### A crystal with a target substitution energy among point defects in crystals that contain oxygen

The target is a substitution energy of 4.08 eV, within 0.20 eV, among 13 point defects in crystals that contain oxygen. Each candidate's substitution energy is calculated in turn with PET-OMAD-S in UPET 0.3.1. Below is the change in volume per atom of each candidate, taken from earlier calculations.

\begin{tabular}{lrrr}
\hline
candidate & crystal structure & defect & change in volume (\%) \\
\hline
SrNb3O6 & R3m & Ba-doped, cell of 70 atoms & 0.44 \\
ZnGeO3 & R3c & Ga-doped, cell of 40 atoms & 0.52 \\
Ag2SeO4 & Fddd & Zn-doped, cell of 28 atoms & -4.37 \\
ScInCu2O4 & P-3m1 & Sn-doped, cell of 32 atoms & 1.20 \\
La2Zn2SbAsO2 & P4mm & In-doped, cell of 32 atoms & 2.20 \\
Li2IrReO6 & R3 & Mo-doped, cell of 40 atoms & 0.31 \\
Ba2CuHgO4 & P4/mmm & Y-doped, cell of 32 atoms & -2.47 \\
RuO2 & P4\_2/mnm & Na-doped, cell of 24 atoms & 2.91 \\
Mg4SiSnO8 & F-43m & Cd-doped, cell of 28 atoms & 2.97 \\
WO3 & P4/nmm & Mo-doped, −1\% biaxial strain in the (001) plane, cell of 32 atoms & 0.18 \\
Mg3Zn5O8 & P3m1 & Al-doped, cell of 48 atoms & -0.24 \\
Zr5Ga3O & P6\_3/mcm & Pb-doped, cell of 36 atoms & 1.39 \\
Si3GeO8 & P2/m & Al-doped, cell of 48 atoms & -0.04 \\
\hline
\end{tabular}

For point defects in crystals that contain oxygen, earlier results show a higher substitution energy mostly in those with a larger change in volume per atom. The search follows this. The first candidate is Ba-doped SrNb3O6, with a substitution energy of 0.39 eV. The value is too low, so a larger change in volume per atom is needed. Cd-doped Mg4SiSnO8, at 2.97 %, gives 4.05 eV. So this crystal is the one that was wanted, and no further candidates need to be checked.